## Search over thickness of a film with (001) faces for a chosen minimum direct gap in MgO (rock salt)

The minimum direct gap of MgO (rock salt) is to be brought to 3.83 eV, within 0.02 eV, by adjusting the thickness of a film with (001) faces. Each setting is calculated with PBEsol using FLEUR MaX-R8.1. Calculations are available only at the following settings: 4.2, 8.4, 12.6 and 16.8 Å.

Starting at 12.6 Å, the result is 3.79 eV. The value is too low. As a single run gives no direction, a second is made at 4.2 Å, giving 3.47 eV. This is further from the target than before, so 16.8 Å, in the opposite direction, is tried next. It gives 3.83 eV. As this falls within the tolerance, the search is complete.

Below, the runs set out above are listed in full, in the order in which they were made.

<table>
<tr><th>thickness (Å)</th><th>minimum direct gap (eV)</th></tr>
<tr><td>12.6</td><td>3.79</td></tr>
<tr><td>4.2</td><td>3.47</td></tr>
<tr><td>16.8</td><td>3.83</td></tr>
</table>